For LaInO3 (Pnma), the share of La replaced by Bi was sought at which the band gap equalled 2.446 eV to within 0.020 eV. All runs used PBEsol in Quantum ESPRESSO 7.5. No runs could be made outside the settings 0, 25, 50, 75 and 100 %.

A first calculation at 25 % returned 2.860 eV. This was too high. With only one run, the direction was not yet known, so a second run was made at 75 %. It gave 2.741 eV. The result moved toward the target without reaching it. The search continued to 100 %, which gave 2.437 eV. The tolerance was met, and the search ended here.